# NbW (Cmmm): the strain along [010] under uniaxial stress for a given transverse strain

The task is to find the strain along [010] under uniaxial stress at which NbW (Cmmm) has a transverse strain of 0.3 %, within 0.1 %. The calculations use PBE in the unnamed plane-wave code. The available settings are limited to -1.5, -0.75, +0.75 and +1.5 %.

The search starts at −1.5 %. The result is 0.6 %. So far the value is too high. It is known that a crystal that is stretched in one direction usually shrinks across it. This points to +0.75 % as the next setting. The result is −0.3 %.

A straight line through the last two runs reaches the target near −0.75 %. The nearest available setting is −0.75 %, which gives 0.3 %. This meets the target of 0.3 %. The search took three runs.